### Matching a required density of states near the Fermi level within films that contain iridium

Which of 12 films that contain iridium has a density of states near the Fermi level of 1.69 states/eV per atom, to within 0.05 states/eV per atom? Each candidate is calculated in turn with PBE in GPAW.

For reference, the table below lists the mean nearest-neighbour distance of every candidate from previous calculations.

```
candidate        crystal structure                     film  mean nearest-neighbour distance (Å)
TaIrSi(010)                   Pnma                    7.6 Å                                 2.48
LaIrGe3(100)                  I4mm                    8.9 Å                                 2.60
Ir2B3(100)                    C2/m                    5.2 Å                                 1.96
IrTe2(10-10)             CdI2 type                    3.4 Å                                 2.59
IrO2(001)                   rutile                    8.0 Å                                 1.93
Rh2Ir(001)                       –  12 Å, Ir at the surface                                 2.67
PtIr(111)                        –   9 Å, Ir at the surface                                 2.73
Co4Ir(001)                    C2/m                   10.7 Å                                 2.47
NiIrRu2Ge2(001)              P-4m2                   18.7 Å                                 2.50
PdIr(110)                   P4/mmm                    5.8 Å                                 2.68
PtIrSiGe(010)               P2_1/m                    7.3 Å                                 2.40
Co2Ir(001)                    C2/c                   10.4 Å                                 2.52
```

For films that contain iridium, previous results suggest that the density of states near the Fermi level is mostly higher when the mean nearest-neighbour distance is larger, and the candidates are chosen with this in mind. LaIrGe3(100) is tried first and gives 0.45 states/eV per atom. The result falls short of the target, so a crystal with a larger mean nearest-neighbour distance is needed. PtIr(111), with 2.73 Å, gives 1.97 states/eV per atom. Drawing a straight line through the two latest results gives a mean nearest-neighbour distance of about 2.71 Å. PdIr(110), with 2.68 Å, is the nearest of those remaining and gives 1.70 states/eV per atom. With this result the crystal sought has been found, and the search ends.